Determination of the biaxial strain in the (10-10) plane that sets the band gap of Al3InO6 (R3)

This search looks for the biaxial strain in the (10-10) plane that gives Al3InO6 (R3) a band gap of 3.69 eV, allowing 0.01 eV. All runs are done in GPAW with PBEsol. Only the settings -0.75, 0, +0.75 and +1.5 % are accessible to the calculations.

A first calculation at 0 % gives 3.65 eV. Too low. A second run at +0.75 % is needed to see which way the value moves. It gives 3.58 eV. A straight line through the two latest results gives about −0.43 %. The nearest setting that can be used is −0.75 %. It gives 3.68 eV. The value is within the tolerance. The search ends.